For Zn4SeS3 (Amm2), the share of Zn replaced by Mg is sought at which the band gap equals 1.917 eV to within 0.030 eV. The runs were made in SIESTA with PBEsol. All calculations were performed on structures previously relaxed with PBE. For this question, results can be obtained at 0, 25, 50 and 75 % only.

A first run was made at 75 %, giving 2.426 eV. The first run used an extreme setting and gave too high a value. The search can therefore proceed in one direction only, and 50 % is selected next. The result is 2.157 eV. Drawing a straight line through the last two results gives about 28 % for the target. At 25 %, the nearest setting available, 1.900 eV was found. The value is accepted, since it falls within the tolerance of the target. The search ends after three runs.

The runs reported so far are collected in the following table, in the order in which they were made.

| share replaced (%) | band gap (eV) |
|---|---|
| 75 | 2.426 |
| 50 | 2.157 |
| 25 | 1.900 |